## Finding a target band gap among crystals that contain zinc

Target: a band gap of 1.173 eV, tolerance 0.100 eV, among 12 crystals that contain zinc. The calculations use PBEsol in the unnamed code and treat one candidate at a time. From earlier calculations, the candidates have the following mean nearest-neighbour distances:

```
candidate,structure,mean nearest-neighbour distance (Å)
ZnCdHg4Te6,Cm,2.7375
ZnCdGe2O6,R3,1.9295
Zn2Si,cubic Laves,2.6730
ZnCdSb2O7,Imma,2.0209
MgZn4S4O,Imm2,2.1848
ZnGeP2,I-42d,2.3362
Mn2ZnNi,P4/mmm,2.5173
ZnCr2O4,I4_1/amd,1.9581
Zn2CdSe2S,P3m1,2.4083
Li2ZnSiS4,Pmn2_1,2.2124
ZnCO3,R-3c,1.4520
ZnCN2,R-3m,1.4643
```

Earlier results for crystals that contain zinc show a trend: as the mean nearest-neighbour distance grows, the band gap mostly falls. This trend steers the choice of the next candidate. The first candidate is Zn2Si, with a band gap of 0.000 eV. That is too low, so the next candidate has a smaller mean nearest-neighbour distance: Li2ZnSiS4, at 2.2124 Å. It gives 2.833 eV. The linear estimate from the last two results is a mean nearest-neighbour distance of about 2.4823 Å. The nearest remaining candidate is Mn2ZnNi, at 2.5173 Å, which gives 0.000 eV. The last two results, joined by a straight line, call for a mean nearest-neighbour distance near 2.3911 Å. Among the candidates left, Zn2CdSe2S at 2.4083 Å comes nearest and gives 1.103 eV. This crystal is the one the search looks for, and the search ends after four runs.